This search looks through 10 films that contain iridium for a surface energy of 2.613 J/m², within 0.050 J/m². I ran r2SCAN calculations in VASP for one candidate after another.

I start from the mean nearest-neighbour distance of the candidates, which earlier calculations have already determined. The values are listed below.

```
candidate        crystal structure    film  mean nearest-neighbour distance (Å)
NiIrSi4(11-20)                R-3m   5.9 Å                               2.3190
NbIrSi(001)                   Pnma   3.6 Å                               2.4302
CuIr(11-20)                   R-3m   6.7 Å                               2.5508
IrWO4(010)                    Cmmm   6.7 Å                               1.9648
PdIrGe2(010)                Pmc2_1  12.4 Å                               2.4612
ZrIr2MoSi2(100)             Pmn2_1   3.8 Å                               2.4712
IrAs2(010)                  P2_1/c   9.1 Å                               2.3990
PtIrSiGe(100)               Pmn2_1   3.6 Å                               2.3733
IrMo(001)                     Pmma  14.4 Å                               2.7024
TiIrSi2(001)                P2_1/m  12.0 Å                               2.4128
```

To choose among the candidates, I rely on earlier results for films that contain iridium, which show that those with a larger mean nearest-neighbour distance mostly have a higher surface energy.

My first calculation was for PtIrSiGe(100). It gave 1.230 J/m². To bring the value up, I picked IrMo(001), with a larger mean nearest-neighbour distance (2.7024 Å), and got 2.578 J/m². With this result inside the tolerance, I have found the crystal, after two runs.